## Search over biaxial strain in the (11-20) plane for a target density in NaScF4 (P-6)

At which biaxial strain in the (11-20) plane does the density of NaScF4 (P-6) reach 3.75 g/cm³, within 0.01 g/cm³? Calculations with r2SCAN in VASP answer this question. For this search, the permitted settings are -1, 0, +1 and +2 % and no others.

With the first setting, 0 %, the value is 3.79 g/cm³. It is known that stretching a crystal usually lowers its density. As the current value is too high, the next setting is +2 %, and it gives 3.71 g/cm³. From a linear estimate through the last two runs, the target lies at about +1.0 %. The closest setting, +1 %, gives 3.75 g/cm³. That is close enough to 3.75 g/cm³, so the search stops after three runs.

The table below gives every run in the order of execution.

| strain (%) | density (g/cm³) |
|---|---|
| 0 | 3.79 |
| 2 | 3.71 |
| 1 | 3.75 |